Question: which of 13 crystals of space group Cc has a band gap of 3.055 eV, within 0.100 eV? Method: PBE in SIESTA 5.4.2, one candidate per run.

Earlier calculations provide these values of the volume per atom:

```
candidate  volume per atom (Å³)
GeSn3                    30.711
InAgTeS                  30.384
TaNb3P4                  16.035
Cd3TeSeS                 29.858
GaIn2P3                  24.889
GaIn2Sb3                 34.660
Ga3P2N                   17.659
GaIn2As3                 28.021
GeCO4                    12.412
SiCO4                    12.071
GaIn2N3                  14.759
ScAl3N4                  11.610
LiAsSe2                  22.631
```

Earlier results for crystals of space group Cc show that a larger volume per atom mostly goes with a smaller band gap. This guides the choice of candidates. The search starts with GaIn2As3. The result is 0.000 eV. Below the target. The search turns to GaIn2N3, whose volume per atom is 14.759 Å³, a smaller value. Its result is 0.176 eV. The result is below the target. The next candidate should have a smaller volume per atom. ScAl3N4, at 11.610 Å³, gives 3.689 eV. Linear estimate from the last two results: volume per atom of about 12.178 Å³. Nearest remaining candidate: SiCO4, at 12.071 Å³. Result: 6.266 eV. SiCO4 did not behave as the rule of thumb expects. Its result went further from the target. So the volume per atom alone does not decide. As the result is too high, GeCO4 is calculated next, its volume per atom of 12.412 Å³ being larger. It yields 3.110 eV. The crystal meets the target. No further candidates are needed.